## Screening crystals that contain nitrogen for a target mean nearest-neighbour distance

The question is which of 10 crystals that contain nitrogen has a mean nearest-neighbour distance of 1.845 Å, within 0.020 Å. The mean nearest-neighbour distance is calculated for one candidate at a time, with PET-OMat-S in UPET 0.3.1.

Before the search, the mean atomic mass is known for all candidates. Here are the values.

```json
[
  {"candidate": "AlN", "structure": "NiAs type", "mean atomic mass (u)": 20.5},
  {"candidate": "Y2In3N5", "structure": "I4/mmm", "mean atomic mass (u)": 59.2},
  {"candidate": "TaNb3N4", "structure": "Pmm2", "mean atomic mass (u)": 64.5},
  {"candidate": "ZrTi2V2N5", "structure": "Immm", "mean atomic mass (u)": 35.9},
  {"candidate": "Ti7C3N4", "structure": "I4mm", "mean atomic mass (u)": 30.5},
  {"candidate": "MgSiN2", "structure": "I-42d", "mean atomic mass (u)": 20.1},
  {"candidate": "Sc3Ga2N5", "structure": "C2/m", "mean atomic mass (u)": 34.4},
  {"candidate": "Zr4TiN5", "structure": "R-3m", "mean atomic mass (u)": 48.3},
  {"candidate": "NaPN2", "structure": "I-42d", "mean atomic mass (u)": 20.5},
  {"candidate": "KScI2N2", "structure": "P4/mbm", "mean atomic mass (u)": 61.0}
]
```

For crystals that contain nitrogen, earlier results link mean atomic mass and mean nearest-neighbour distance. When the mean atomic mass is higher, the mean nearest-neighbour distance is mostly larger as well. This guides the search. The search begins with AlN, which gives 2.051 Å. The value is too high. We therefore choose a crystal with a lower mean atomic mass. That crystal is MgSiN2, with 20.1 u. It gives 1.850 Å. The result lies within the tolerance. So this is the crystal sought.